Finding the share of Nb replaced by Ta at which Nb4CN (P2_1/m) reaches a target density

To determine at which share of Nb replaced by Ta the density of Nb4CN (P2_1/m) comes to 12.8 g/cm³ (within 0.4 g/cm³), we performed a series of r2SCAN calculations with the unnamed code. Runs can be carried out only at 0, 12.5, 62.5, 87.5 and 100 %, with no intermediate settings.

The search starts at 0 % with a result of 7.9 g/cm³. With the first run placed at one end of the range of settings and its result too low, all remaining candidates lie on a single side. Among them, 12.5 % comes next, and it gives 8.8 g/cm³. From a straight line through the last two points, the target should lie at roughly 68 %. The run at 62.5 %, the nearest setting available, yields 12.5 g/cm³. This agrees with the target of 12.8 g/cm³ within the tolerance, and the search therefore ends here.